At which pressure does the lattice parameter c of Ga2S3 (Cc) reach 6.914 Å, within 0.010 Å? We answer this with PET-MAD-S 1.6 calculations in UPET. The available runs cover 0, 2, 4 and 8 GPa and no other settings.

The first run, at 8 GPa, gives 6.795 Å.

The value so far is too low. Since pressure usually shortens the lattice parameters, the search moves to 4 GPa, which gives 6.912 Å.

The target of 6.914 Å is met within the tolerance, so no further run is needed.